Finding the biaxial strain in the (001) plane at which CuSn3O4 (P4mm) has a desired strain normal to the plane

Calculations with rev-vdW-DF2 in VASP were used to locate the biaxial strain in the (001) plane at which the strain normal to the plane of CuSn3O4 (P4mm) came to -0.87 %, within 0.10 %. Only the settings -1, -0.5, +0.5 and +1 % were available for the calculations.

The first run, at +0.5 %, gave -0.59 %. The value obtained so far was too high. Since a crystal that is stretched in a plane usually gets thinner across it, the search moved to +1 %, which gave -1.19 %. Between +0.5 % and +1 %, two adjacent settings, the result crossed the target of -0.87 % without either value falling within the tolerance. The nearest result, -0.59 %, was obtained with +0.5 %. By linear interpolation, the target corresponded to about +0.73 %.